The task is to find the strain along [0001] under uniaxial stress at which AlBAs2 (R3m) has a volume per atom of 17.574 Å³, give or take 0.020 Å³. We use LDA in GPAW 26.7.0 and try one setting after another. Only -1.5, 0, +1.5 and +3 % are available as settings for the runs, and any answer must be chosen from among them.

A first run at 0 % gives us 17.720 Å³. Since the result so far is too high and since stretching a crystal usually gives it more volume, the sensible next step is −1.5 %. Running it gives 17.571 Å³. That is close enough to 17.574 Å³, so the answer is −1.5 %, where the value is 17.571 Å³. Altogether we needed two runs. For a more precise answer, interpolation between the runs puts exactly 17.574 Å³ at about −1.47 %.